Search over share of Li replaced by Na for a target band gap of Li2O (antifluorite)

The aim is a band gap of 4.0 eV for Li2O (antifluorite), within 0.2 eV, and the share of Li replaced by Na needed for it is determined by calculation (PBE, FLEUR MaX-R8.1). The structures used here had been relaxed beforehand with PBEsol. The choice of setting is confined to 0, 25, 50, 87.5 and 100 %, as runs cannot be performed anywhere else.

A first run was made at 100 %, giving 2.0 eV. As the value from the first run, made at the edge of the available settings, was too low, only settings on one side are left to be considered. The run with 50 % gives 3.1 eV.

A straight line through the last two runs reaches the target at about 9 %. The nearest available setting, 0 %, was run next and gave 5.0 eV. According to a straight line through the last two points, the target lies at about 26 %. A run at the nearest setting, 25 %, yielded 3.9 eV. At 25 %, a value of 3.9 eV was found, which meets the target of 4.0 eV. The search took four runs.